On the mean nearest-neighbour distance of crystals of space group Amm2 and the choice of a crystal with a set value

Which of 11 crystals of space group Amm2 comes to a mean nearest-neighbour distance of 2.6127 Å, within 0.0300 Å, was determined through successive PBEsol calculations in VASP, one candidate per run. The candidates are listed below together with their known mean atomic masses.

<table>
<tr><th>candidate</th><th>mean atomic mass (u)</th></tr>
<tr><td>Cd3PbSe4</td><td>107.54</td></tr>
<tr><td>SrTiO3</td><td>36.70</td></tr>
<tr><td>FeCo</td><td>57.39</td></tr>
<tr><td>ScNbGe2</td><td>70.78</td></tr>
<tr><td>TaPb2BiO6</td><td>90.03</td></tr>
<tr><td>NiCu2Ag3Pb2</td><td>115.47</td></tr>
<tr><td>NiCuBC</td><td>36.27</td></tr>
<tr><td>Ca2TaBiO6</td><td>56.61</td></tr>
<tr><td>Ba3HfPb2O9</td><td>76.59</td></tr>
<tr><td>TiTaSi4</td><td>56.86</td></tr>
<tr><td>TiAl3NiPt</td><td>63.76</td></tr>
</table>

In earlier results for crystals of space group Amm2, the mean atomic mass and the mean nearest-neighbour distance mostly rise together, and this relation guided which candidate came next.

The search begins with ScNbGe2, which gives 2.6778 Å. This is too high, so a crystal with a lower mean atomic mass is taken next: TiAl3NiPt, with a mean atomic mass of 63.76 u. It gives 2.6321 Å. Its result meets the target of 2.6127 Å within the tolerance, which identifies it as the crystal sought.